### Picking one of the crystals of three elements by its minimum direct gap

Task: among 13 crystals of three elements, locate one whose minimum direct gap lies within 0.200 eV of 7.524 eV. Each candidate gets its own PBEsol calculation in GPAW.

Earlier calculations give the volume per atom for each candidate, listed in the table below.

<table>
<tr><th>candidate</th><th>structure</th><th>volume per atom (Å³)</th></tr>
<tr><td>BaBrF</td><td>P4/nmm</td><td>24.7</td></tr>
<tr><td>AlBiS3</td><td>P2_1/m</td><td>23.0</td></tr>
<tr><td>MgZrO3</td><td>Amm2</td><td>14.0</td></tr>
<tr><td>CdPbSe2</td><td>P3m1</td><td>32.6</td></tr>
<tr><td>AlNO4</td><td>I-4</td><td>10.9</td></tr>
<tr><td>CsMgSb</td><td>P4/nmm</td><td>35.2</td></tr>
<tr><td>YAlS3</td><td>R32</td><td>20.8</td></tr>
<tr><td>NaCuTe</td><td>P4/nmm</td><td>22.0</td></tr>
<tr><td>Al6As5P</td><td>Cm</td><td>22.5</td></tr>
<tr><td>Al3Sb2P</td><td>Cmc2_1</td><td>25.9</td></tr>
<tr><td>Ba3PbS4</td><td>Pm-3m</td><td>30.5</td></tr>
<tr><td>BaSiF6</td><td>R-3m</td><td>13.1</td></tr>
<tr><td>RbAgCl2</td><td>P-3m1</td><td>26.2</td></tr>
</table>

The choice follows a trend from earlier results: in crystals of three elements, the volume per atom and minimum direct gap mostly move in opposite directions, so a larger volume per atom points to a smaller minimum direct gap.

The calculation for NaCuTe, our first pick, gives 0.653 eV. Since the value is too low, we try BaSiF6, which has a smaller volume per atom (13.1 Å³). Result: 7.530 eV. This crystal is the one the search looks for, so it stops here.